I searched 9 crystals that contain titanium for a Debye temperature of 596.6 K, allowing 20.0 K either way, calculating one candidate at a time with PET-MAD-S 1.6 in UPET 0.3.1.

Here are the candidates with their volume per atom, as found in earlier calculations:

```
candidate   structure  volume per atom (Å³)
Hf2TiC2N         P3m1                11.492
TiAg3            Imm2                17.014
HfTiNbN3         P3m1                10.699
ZrHfTi2N4       I-4m2                10.811
TiTaSi2          R-3m                16.474
Ti2VC3         I4/mmm                 9.835
TiSi             Cmmm                14.518
HfTiN2             C2                10.666
MgTiCu2Te4        I-4                28.720
```

The choice of candidates follows earlier results for crystals that contain titanium: there, those whose volume per atom is larger mostly have a Debye temperature that is lower.

The first candidate was TiSi. Its Debye temperature came out as 494.0 K.

The result was below the target, so the next run was Hf2TiC2N, with its smaller volume per atom of 11.492 Å³. It gave 587.2 K.

The value is close enough to 596.6 K, so this crystal is the one I wanted, found after two runs.